**Tuning the volume per atom of AlCo (CsCl type) by strain along [111] under uniaxial stress**

This study addressed the strain along [111] under uniaxial stress required for a volume per atom of 11.579 Å³ in AlCo (CsCl type), within 0.010 Å³. The volume per atom was calculated with PBE using CP2K 2026.2. Only the settings -1, 0, +1 and +2 % were available for the calculations.

We started at +2 % and obtained 11.723 Å³. Because stretching a crystal usually gives it more volume and the last result was too high, the search proceeded to 0 %. This run gave 11.579 Å³. This result, 11.579 Å³ at 0 %, satisfied the target of 11.579 Å³, and the search ended after two runs.